Calculations with HSE06 in the unnamed plane-wave code are made for one candidate at a time, to find which of 12 crystals that contain indium has a minimum direct gap of 2.06 eV within 0.08 eV.

The mean nearest-neighbour distance of each candidate is known from earlier calculations and is listed below.

```
candidate      structure  mean nearest-neighbour distance (Å)
In2O3               C2/m                                 2.08
GaInCu2S4            I-4                                 2.33
ZnInAsTe             R3m                                 2.55
In2CuAgTe2Se2         C2                                 2.58
Al2In3Sb5            R3m                                 2.74
AlIn5As3P3          P3m1                                 2.54
MgGaInS4             R3m                                 2.44
Zn2InCuS4          I-42m                                 2.36
AlGaIn2N4            R3m                                 1.97
InTe              I4/mcm                                 3.02
NbInO4              P2/c                                 1.95
InHgPSe              R3m                                 2.54
```

Earlier results for crystals that contain indium show that a larger mean nearest-neighbour distance mostly goes with a smaller minimum direct gap. This is used to guide the choice. A minimum direct gap of 1.84 eV is obtained for the first candidate, MgGaInS4. The result falls short of the target, and a candidate with a smaller mean nearest-neighbour distance is therefore chosen, namely Zn2InCuS4 (2.36 Å). It yields 2.06 eV. For Zn2InCuS4, the result of 2.06 eV meets the target of 2.06 eV. The search required two runs.